We sought the biaxial strain in the (001) plane at which the volume per atom of Si11C (Pm) reaches 18.571 Å³, within 0.030 Å³, using r2SCAN calculations in VASP. The accessible settings are restricted to -1, -0.5, 0, +0.5 and +1 %.

The initial run at 0 % resulted in 18.276 Å³.

So far the result is too low. It is known that stretching a crystal usually gives it more volume. The search therefore moves to +1 %. There the value is 18.570 Å³.

This lies within the tolerance of the target value. No further runs are needed.